For SiGe2 (Imm2), we look for the pressure at which the lattice parameter c equals 5.44 Å within 0.01 Å. Each run uses PBEsol in GPAW. The setting must come from the list 0, 2, 4 and 8 GPa, as these are the only values at which a run is possible.

The search opens with a run at 0 GPa. It yields 5.59 Å. The value so far is too high. Since pressure usually shortens the lattice parameters, the next run moves to 2 GPa, which gives 5.54 Å.

We continue in the same direction, since the last step does not go far enough, and run at 8 GPa. This gives 5.43 Å. This lies within the tolerance, and the search ends after three runs.

All runs from the preceding discussion appear in the table below in the order of their execution.

\begin{tabular}{lr}
\hline
pressure (GPa) & c (Å) \\
\hline
0 & 5.59 \\
2 & 5.54 \\
8 & 5.43 \\
\hline
\end{tabular}